This section looks for a lattice parameter a of 4.7659 Å, to within 0.0500 Å, among 8 crystals with the wurtzite structure. The lattice parameter a of each candidate is computed separately with RPBE in VASP 6.6.1. The mean atomic mass of each candidate is already known and is listed below.

\begin{tabular}{lr}
\hline
candidate & mean atomic mass (u) \\
\hline
GaSb & 95.74 \\
SiC & 20.05 \\
GaN & 41.87 \\
InSb & 118.29 \\
NbN & 53.46 \\
BeO & 12.51 \\
MgO & 20.15 \\
GaAs & 72.32 \\
\hline
\end{tabular}

Since earlier results for crystals with the wurtzite structure mostly pair a higher mean atomic mass with a larger lattice parameter a, the candidates are chosen accordingly.

The first candidate is GaN, with a lattice parameter a of 3.2433 Å.

Being below the target, this calls for a higher mean atomic mass. GaSb, at 95.74 u, gives 4.4308 Å.

Joining the last two results by a straight line gives about 110.94 u as the mean atomic mass for the target. InSb, with 118.29 u, is nearest among those left and gives 4.7383 Å.

This result lies within the tolerance, so this crystal is the one looked for.